The aim is to find the pressure at which ZnCd4HgS6 (Cm) has a volume per atom of 23.586 Å³, within 0.070 Å³. Method: Stillinger-Weber in LAMMPS. Runs are possible only at the following settings: 0, 1, 2, 3 and 4 GPa.

First run: 0 GPa, result 23.987 Å³. The value so far is too high. Since pressure lowers the volume per atom, the next setting is 2 GPa. It gives 23.279 Å³. A linear estimate from the last two runs puts the target near 1.1 GPa. The closest setting, 1 GPa, gives 23.621 Å³. This is within the tolerance of the target, so the search ends.